The pressure at which the lattice parameter c of AlGa2In3N6 (Cm) attains 8.08 Å, to within 0.01 Å, is to be determined. For this purpose, calculations are carried out with PBE using VASP. The settings open to calculation are restricted to 0, 4, 8 and 12 GPa.

At 8 GPa, the first run yields 7.96 Å. Because the current result is too low and pressure usually shortens the lattice parameters, the search proceeds to 4 GPa. The value found there is 8.01 Å. A linear estimate from the last two runs places the target at about -1.6 GPa. The run is therefore made at 0 GPa, the nearest available setting, and yields 8.08 Å. This is within the tolerance, and the search ends.